The aim was to find the biaxial strain in the (001) plane for which the strain normal to the plane of NbVO4 (I-4m2) equals 1.0 % within 0.2 %. All runs used PBEsol in VASP 6.6.1. Calculations are available only at the following settings: -1, -0.5, +0.5 and +1 %.

The search started at +0.5 % with a result of -1.0 %.

It is known that a crystal that is stretched in a plane usually gets thinner across it. As the value so far was too low, the search moved to -0.5 %, where the result was 0.9 %. This lies within the tolerance of the target value, and the search therefore stops here.